The pressure at which Y2TaN3O (Immm) attains a specified volume per atom

The aim is to find the pressure at which Y2TaN3O (Immm) attains a volume per atom of 13.1 Å³ (tolerance 0.1 Å³). Calculations with PBEsol in the unnamed plane-wave code are used to answer this. Only the settings 0, 5, 10 and 15 GPa are accessible to the calculations.

The search begins at 0 GPa, which gives 13.4 Å³. At this stage the result is too high. It is known that pressure lowers the volume per atom. The search therefore moves to 10 GPa, where the value is 12.8 Å³.

On a linear estimate from the last two runs, about 5.0 GPa is required. The run at 5 GPa, closest to this, gives 13.1 Å³. The search is complete after three runs: 5 GPa gives 13.1 Å³, meeting the target.